Target: a density of 8.56 g/cm³ for CoPdTe4 (P2/m), within 0.01 g/cm³. I vary the biaxial strain in the (001) plane and calculate with LDA, using the unnamed code. The available settings are -2.4, -1.6, -0.8 and 0 %, and nothing in between.

At −2.4 % the result is 8.66 g/cm³.

Current result: too high. Because stretching a crystal usually lowers its density, the next setting is −1.6 %. It gives 8.57 g/cm³. That is within the tolerance, so I stop here.